GaSb (zinc blende): which share of Ga replaced by In gives a density of 5.588 g/cm³, to within 0.007 g/cm³? Calculations with PBEsol in VASP should answer this. Only 0, 25, 50, 75 and 100 % can be run, and nothing else is available.

Run 1, at 100 %, gives 5.665 g/cm³. An end setting was used first and its value is too high. Only one side is left to search, and 75 % comes next, with 5.655 g/cm³. Still short of the target after the last step, so further in the same direction, to 25 %. Result: 5.602 g/cm³. The change was in the right direction but too small. Continued to 0 %, which gives 5.568 g/cm³. The target of 5.588 g/cm³ lies between the results of the neighbouring settings 0 % and 25 %. Both fall outside tolerance, so the search stops here. 25 % is the nearer, at 5.602 g/cm³. A straight line between them meets the target at roughly 15 %.